Using PBE+D3(BJ) in SIESTA 5.4.2, the strain along [110] under uniaxial stress is varied until the transverse strain of Ba4Sb2O (I4/mmm) lies within 0.07 % of −0.72 %. Only the settings -3, -1.5, +1.5 and +3 % were available for the runs.

With the setting at +1.5 %, the first result is −0.35 %. So far the result is too high, and because a crystal that is stretched in one direction usually shrinks across it, the search moves to +3 %. There the calculation gives −0.70 %. That run, at +3 %, reaches −0.70 % and so meets the target. In total, two runs were needed.